Which of 14 single layers has an electron affinity of 3.064 eV, to within 0.080 eV? Calculations with HSE06 in VASP 6.6.1, one candidate at a time, answer this. Before these calculations, all structures had been relaxed using PBE. The table below lists the band gap for each candidate, taken from earlier calculations.

```
candidate    band gap (eV)
Bi2Se2O               1.62
GeBiSbS4              1.54
CrMoGe2Se6            1.48
PI3                   2.68
CrI2                  2.38
SbI3                  2.82
AuBr                  3.19
Pt3Se4S2              2.14
CuAuCl2O4             1.83
Zr3HfTe4Se4           0.22
AlGa5Te5Se            2.11
Bi4Se3S3              1.45
GdYBr6                5.38
BP                    1.40
```

Among single layers, a larger band gap has mostly gone with a smaller electron affinity in earlier results. We use this to choose the next candidate.

Starting with PI3, the result is 3.856 eV.

Since the value is too high, a crystal with a larger band gap comes next. That is AuBr, at 3.19 eV, and it yields 3.027 eV.

The result meets the target of 3.064 eV, so this is the crystal we wanted.